Among 10 crystals that contain germanium, the task is to find one with a minimum direct gap of 0.97 eV, within 0.20 eV. The minimum direct gap is calculated with r2SCAN in the unnamed plane-wave code, one candidate at a time. Earlier calculations give the volume per atom of each candidate, as listed below.

| candidate | volume per atom (Å³) |
|---|---|
| Si3Ge (P2_1/m) | 20.733 |
| HfGeO4 (C2/m) | 12.796 |
| HfSi2GeO8 (I-4m2) | 10.064 |
| GeO2 (P3_121) | 13.587 |
| SiGe (Pmma) | 21.357 |
| Cs2RbGe3I9 (P-3m1) | 41.721 |
| Si2GeCO8 (C2) | 11.692 |
| Ge2CO6 (C222) | 13.003 |
| GeSn3O8 (I-42m) | 10.830 |
| MgAg2GeSe2S2 (Fmm2) | 24.067 |

Since earlier results for crystals that contain germanium mostly pair a larger volume per atom with a smaller minimum direct gap, the volume per atom of each candidate serves as a guide to its minimum direct gap.

The first candidate is Cs2RbGe3I9, and its minimum direct gap comes out at 0.57 eV.

Since the value is too low, the next choice is MgAg2GeSe2S2, with a smaller volume per atom of 24.067 Å³. The result is 0.83 eV.

This crystal meets the requirement, and the search ends here.